## Selecting from crystals that contain gallium by band gap

This search covers 16 crystals that contain gallium, and the aim is a band gap of 0.65 eV within 0.08 eV. Candidates are calculated one by one with HSE03 in VASP. Before these calculations, all structures were relaxed with PBE.

Already known for all candidates, the mean atomic mass is listed below.

| candidate | mean atomic mass (u) |
|---|---|
| AlGa3Sb2P2 (Amm2) | 68 |
| YScAlGaN4 (P2/m) | 36 |
| Al2GaBP4 (Pm) | 32 |
| GaAlAs2 (Pmn2_1) | 62 |
| YAlGa2N4 (P2/m) | 39 |
| Ga3AsP2 (P3m1) | 58 |
| GaInSb2 (P3m1) | 107 |
| KGaF4 (I-4m2) | 31 |
| AlGaInAs3 (P3m1) | 73 |
| Al3Ga3PN5 (P3m1) | 33 |
| AlGa3P4 (Amm2) | 45 |
| Ga10SbAsP8 (Pm) | 57 |
| Ga3Sb2P5 (R3m) | 61 |
| Ga2In3P5 (I-4m2) | 64 |
| Al3Ga3Sb5P (P3m1) | 77 |
| Ga2In3As5 (I-4m2) | 86 |

For crystals that contain gallium, earlier results point to a link: a higher mean atomic mass usually comes with a smaller band gap. The search uses this as a guide.

1. A first calculation, for AlGa3P4, yields a band gap of 2.12 eV.
2. The value lies above the target, so the search turns to a higher mean atomic mass and takes Ga2In3P5, at 64 u. This gives 1.38 eV.
3. The last two results, joined by a straight line, point to a mean atomic mass near 83 u. Next is Ga2In3As5, whose mean atomic mass of 86 u is closest, and it gives 0.20 eV.
4. From a linear estimate through the last two results, the target lies near a mean atomic mass of 78 u. The closest remaining candidate is Al3Ga3Sb5P, at 77 u, which gives 0.00 eV.
5. Contrary to expectation, the value for Al3Ga3Sb5P is further from the target, showing that the mean atomic mass is not the only factor. The search continues from here. With the result too low, AlGa3Sb2P2 is chosen for its lower mean atomic mass of 68 u. It yields 0.69 eV.

With this result, the crystal sought has been found.